### Band gap across crystals that contain silver: looking for a match

Target: a band gap of 1.1 eV, within 0.1 eV, among 11 crystals that contain silver. Calculations are r2SCAN+D3(BJ) in GPAW 26.7.0, one candidate per run. Before these runs, the structures were relaxed with PBEsol. I list the known mean atomic mass of every candidate here:

```
candidate,structure,mean atomic mass (u)
Li4CuAgAu2O4,Fmm2,54.8
CdAgN,P-6m2,78.1
CsKAgBiBr6,F-43m,96.8
GaAgTe2,I-42d,108.2
CsKInAgCl6,F-43m,60.7
KAg2PS4,I-42m,51.8
K2InAgCl6,Fm-3m,51.4
AgAu2,P6_3/mmc,167.3
NaAgCl2,R3m,50.4
In5AgS8,F-43m,67.0
LiAgCl2,R3m,46.4
```

For crystals that contain silver, earlier results suggest that when the mean atomic mass is higher, the band gap is mostly smaller. That guides my next pick. Starting with KAg2PS4, I get a band gap of 1.7 eV. To bring the value down I chose CdAgN, whose mean atomic mass of 78.1 u is higher. Its result is 0.0 eV. A straight line through the last two results puts the target at a mean atomic mass of about 61.1 u. Among those left, CsKInAgCl6 comes nearest (60.7 u), and it gives 1.4 eV. The last two results point, along a straight line, to a mean atomic mass near 64.4 u. I ran In5AgS8, whose mean atomic mass is 67.0 u, and got 0.5 eV. The search turns up nothing further. What I have so far, together with the rule behind the search, places the wanted mean atomic mass between 60.7 u and 67.0 u. I have no untried candidate in that range. My closest result remains 1.4 eV, for CsKInAgCl6.